The aim here is to find the biaxial strain in the (100) plane that gives MgZn3O4 (Cm) an in-plane stress of 4.8 GPa within 0.5 GPa. All calculations were done with MACE-MPA-0 in MACE. Only -2.4, -1.2, +1.2 and +2.4 % can be used as settings.

At +1.2 %, the first calculation yields 2.4 GPa. I found the value to be too low. As more stretching needs more tensile stress, the next setting to try was +2.4 %, and it gave 4.5 GPa. The run at +2.4 % gives 4.5 GPa, which meets the target of 4.8 GPa.